## Identification of a crystal with a given band gap among crystals of space group C2

Calculations with HSE06@PBE in GPAW are made, one candidate after another, to find which of 9 crystals of space group C2 reaches a band gap of 1.164 eV within 0.200 eV. Structural relaxation preceded these calculations and was carried out with PBE. The following table gives the mean atomic mass of every candidate, which is available beforehand:

| candidate | mean atomic mass (u) |
|---|---|
| RbKBi2O4 | 75.82 |
| BaSrAg4O4 | 72.04 |
| In2CdTe2Se2 | 107.88 |
| LiTaNbAgO6 | 48.47 |
| ZnCdHg4Te6 | 145.48 |
| AlGaN2O8 | 21.06 |
| Mg2WMoO8 | 38.03 |
| CsRbTl2Bi4O8 | 99.44 |
| Pb6Te3Se2S | 151.33 |

Earlier results for crystals of space group C2 show that those with a higher mean atomic mass mostly have a smaller band gap. This guides the choice of candidates.

1. Starting with CsRbTl2Bi4O8, one obtains a band gap of 3.196 eV.
2. Being too high, this result points to a crystal with a higher mean atomic mass. The choice falls on Pb6Te3Se2S (151.33 u), which yields 0.907 eV.
3. On a linear estimate from the two most recent results, the target corresponds to a mean atomic mass near 145.50 u. The closest remaining candidate is ZnCdHg4Te6, at 145.48 u. Its result is 1.122 eV.

Its value lies within the tolerance, and this crystal is accordingly the one that was sought. The search required three runs.